# Dependence of the minimum optical phonon frequency of NaHF2 (R-3m) on pressure

Question: at which pressure does the minimum optical phonon frequency of NaHF2 (R-3m) reach 172 cm⁻¹, within 1 cm⁻¹? The answer is obtained from PBEsol calculations in SIESTA. Calculations are available only at 0, 2, 4 and 6 GPa.

An initial calculation at 4 GPa gives 183 cm⁻¹. Too high, and with a single point the direction is undetermined. A second run at 0 GPa yields 158 cm⁻¹. The straight line through the previous two results meets the target at roughly 2.2 GPa, so the next run is at 2 GPa, the closest setting available. It gives 172 cm⁻¹. The deviation from the target 172 cm⁻¹ is within the tolerance, so the search stops here.